The goal is an ionisation energy of 4.34 eV, within 0.02 eV, for GeSe (single layer). The setting to adjust is the biaxial strain in its plane, and each run uses MS2 in GPAW. You may choose from -0.8, 0, +0.8 and +1.6 %, and no other settings are possible.

The search begins at 0 %, which gives 4.49 eV. This is too high, and a single run does not show which way to go, so a second run is made at +1.6 %. It gives 4.76 eV. The last two runs, joined by a straight line, point to about -0.89 %. At -0.8 %, the nearest setting available, the result is 4.34 eV. The target of 4.34 eV is now met within the tolerance, and the search is complete.